The target is a strain normal to the plane of 1.10 % for WMoS4 (P-6m2), with a tolerance of 0.10 %. The setting varied is biaxial strain in the (0001) plane, and each point is calculated with PBE+D3(BJ) in GPAW. Calculations are available only at -3, -1.5, +1.5 and +3 %.

Starting from -1.5 % gives 0.52 %. The value so far is too low. Since a crystal that is stretched in a plane usually gets thinner across it, the next run uses -3 %, which gives 1.04 %. The tolerance is met, and the search concludes.